# Searching crystals of space group P4/nmm for a target volume per atom

The task is to find which of 13 crystals of space group P4/nmm has a volume per atom of 16.01 Å³, to within 0.60 Å³. We work through the candidates one by one. The calculations use r2SCAN+rVV10 in VASP.

Below is the known mean atomic mass for each candidate.

```
candidate	mean atomic mass (u)
HfTiGe	100
WSe3	105
ZrSiTe	82
PbSe	143
Cd2TeSe	108
KMnBi	101
BaZrN2	64
YClO	47
PbS	120
ScHfSn	114
InBi	162
ScHfSb	115
ZrTiAl6	38
```

I used a trend from earlier results for crystals of space group P4/nmm. In these, a higher mean atomic mass mostly comes with a larger volume per atom.

We start with InBi. The result is 30.52 Å³. The value is too high, so the next crystal needs a lower mean atomic mass. We try ZrSiTe (82 u) and get 22.63 Å³. Since the result is too high, we look for a lower mean atomic mass. ZrTiAl6 has 38 u. Its result is 16.30 Å³. This result is within the tolerance, so the search is over. This is the crystal we wanted.